## Crystals that contain selenium screened by minimum direct gap

Target: a minimum direct gap of 1.26 eV ± 0.04 eV. Candidates: 15 crystals that contain selenium. Method: LDA, GPAW 26.7.0 with local orbitals, one candidate per run. The structures used here come from an earlier relaxation carried out with r2SCAN+D3(BJ).

Known mean atomic mass of the candidates:

| candidate | structure | mean atomic mass (u) |
|---|---|---|
| ZrHf4Se10 | P-3m1 | 106 |
| W3MoSeS7 | Pm | 79 |
| Sc6Te7Se2 | C2/m | 88 |
| Sn2SeS3 | Cm | 69 |
| Mo2SeS3 | P3m1 | 61 |
| CdPSe3 | R-3 | 76 |
| GaSe | P6_3mc | 74 |
| HgSe | P3_221 | 140 |
| SnSeS | P3m1 | 77 |
| Sc4Bi2Te8Se | Cm | 113 |
| W4Se7S | P3m1 | 110 |
| Ga4TeSe3 | P2/m | 80 |
| AlSe | P-6m2 | 53 |
| Ga3InSe4 | P3m1 | 80 |
| Hf2Sn2SeS7 | P3m1 | 75 |

Earlier work on crystals that contain selenium shows that a higher mean atomic mass is mostly found together with a smaller minimum direct gap, and this is used to direct the search.

1. The calculation of Sn2SeS3, as first candidate, yields 1.06 eV.
2. Below target. Next: AlSe, lower mean atomic mass (53 u). Result: 1.81 eV.
3. The last two results, taken on a straight line, point to a mean atomic mass of about 65 u. The next candidate is therefore Mo2SeS3 (61 u), giving 1.24 eV.

This crystal is therefore the one sought, and no further candidates are examined.